Determination of the pressure at which HfTi2Pb3O9 (Cmmm) attains a specified lattice parameter c

The aim is a lattice parameter c of 3.9702 Å (tolerance 0.0030 Å) for HfTi2Pb3O9 (Cmmm), to be reached by adjusting the pressure. All runs are carried out with UPET at the PET-MAD-S 1.6 level. Runs are limited to the following settings: 0, 2, 4 and 8 GPa.

A first calculation is made at 0 GPa, with the result 4.0262 Å. A value that is too high has been obtained up to this point. Given that pressure usually shortens the lattice parameters, the next run is made at 2 GPa. The result is 4.0113 Å. A linear estimate from the last two results places the target near 7.5 GPa. The closest setting available is 8 GPa, which yields 3.9701 Å. The result agrees with the target, 3.9702 Å, to within the tolerance. The search is therefore stopped.

A complete record of the runs, arranged in the order of execution, is given in the table below.

| pressure (GPa) | c (Å) |
|---|---|
| 0 | 4.0262 |
| 2 | 4.0113 |
| 8 | 3.9701 |